The question addressed was at what pressure the minimum direct gap of Ga4TeSe3 (P3m1) would be 1.198 eV, with a tolerance of 0.010 eV. It was answered by a series of HSE06@PBE calculations in GPAW 26.7.0. The crystal structures had been relaxed beforehand with PBE+D3(BJ). Runs were possible only at the following settings: 0, 1, 2, 3 and 4 GPa.

A first calculation was carried out at 1 GPa and gave 1.093 eV.

The result fell short of the target. With only one run, the direction of change was not yet known, so a further run was made at 0 GPa, which gave 1.075 eV.

Reversing the direction, the next run was made at 3 GPa, where the value was 1.199 eV.

As this was within the tolerance, the search stopped at that point.